Which share of N replaced by P gives AlBN2 (Imm2) a density of 2.837 g/cm³, within 0.030 g/cm³? This is determined with PBE+D3(BJ) in the unnamed code. No settings other than 0, 25, 62.5, 75 and 100 % are available for runs.

First run at 100 %: 2.345 g/cm³. Because the first run, at the end of the range, already came out too low, the search moves to the remaining side and continues with 75 %: 2.452 g/cm³. Going further, to 62.5 %, gives 2.579 g/cm³. The last two runs, joined by a straight line, put the target at about 37 %. The run at 25 %, nearest available, gives 2.662 g/cm³. The step moved toward the target but fell short. At 0 % the result is 2.845 g/cm³. That is close enough to the target, so the search stops here.